Screening films with (11-20) faces for a target electron affinity

The target is an electron affinity of 3.47 eV ± 0.10 eV. Among 12 films with (11-20) faces, candidates are calculated one by one using HSE06 (VASP). Crystal structures were relaxed beforehand with PBEsol. For each candidate, the band gap is available from earlier calculations and is given in the table below.

\begin{tabular}{lrrr}
\hline
candidate & crystal structure & film & band gap (eV) \\
\hline
GaBP2(11-20) & P3m1 & 3.5 Å & 1.99 \\
AlGa2As3(11-20) & P3m1 & 10.1 Å & 1.36 \\
Al4C3(11-20) & R-3m & 8.3 Å & 1.68 \\
Mg2TeSe(11-20) & – & 9 Å, Se at the surface & 3.52 \\
AlH3(11-20) & R-3c & 4.4 Å & 4.16 \\
KScO2(11-20) & R-3m & 4.8 Å & 3.27 \\
CsRbSnF6(11-20) & P3m1 & 9.3 Å & 7.34 \\
AlIn2Sb2As(11-20) & P3m1 & 8.9 Å & 1.42 \\
YScAlN3(11-20) & P3m1 & 9.5 Å & 2.01 \\
Al2BiAs(11-20) & P3m1 & 8.5 Å & 1.50 \\
NaS(11-20) & P6\_3/mmc & 11.1 Å & 2.37 \\
HgSe(11-20) & wurtzite & 8.7 Å & 1.47 \\
\hline
\end{tabular}

Previous results for films with (11-20) faces establish a tendency for the electron affinity to be smaller where the band gap is larger. The search makes use of this. The first calculation, for HgSe(11-20), yields 4.48 eV. The next candidate, Mg2TeSe(11-20), has a larger band gap of 3.52 eV, chosen because the last result was too high. Its result is 3.13 eV. A straight line through the last two results places the target at a band gap of about 3.00 eV. The closest remaining candidate is KScO2(11-20) (3.27 eV), which gives 1.24 eV. The rule of thumb fails for KScO2(11-20), showing that band gap is an incomplete guide. Further candidates are evaluated. Being too low, this calls for a candidate with a band gap that is smaller. Al2BiAs(11-20), at 1.50 eV, gives 3.52 eV. With this result, the crystal matching the target of 3.47 eV is found.